The aim is to find which of 12 crystals of space group Cm has an estimated Vickers hardness of 3.6 GPa, within 0.1 GPa. The estimated Vickers hardness is calculated with PET-OMAD-S in UPET, one candidate at a time. Each candidate's bulk modulus, as obtained in earlier calculations, is given in the table.

```
candidate       bulk modulus (GPa)
Al7InSb2As2P4                66.02
Al3In3AsP5                   70.68
AlGa4As2P3                   72.98
GaIn4Sb3P2                   50.06
In4SbAsP2                    54.37
Al5In3Sb2As2P4               62.74
AlGa3SbAs3                   60.10
Ga2In4Sb3As3                 48.94
Si5SnC6                     196.38
AlIn2Sb2P                    51.51
Al5As3P2                     73.72
Al3As2P                      72.13
```

The choice is guided by earlier results for crystals of space group Cm: where the bulk modulus is higher, the estimated Vickers hardness is mostly higher as well. First, Al3As2P is calculated: 5.7 GPa. Too high, so we move to a lower bulk modulus: In4SbAsP2, with 54.37 GPa, gives 3.8 GPa. A straight line through the last two points meets the target at a bulk modulus of about 52.50 GPa, so AlIn2Sb2P (51.51 GPa) is next. It gives 3.6 GPa. With the target of 3.6 GPa met within tolerance, this crystal ends the search. In total, three runs were made.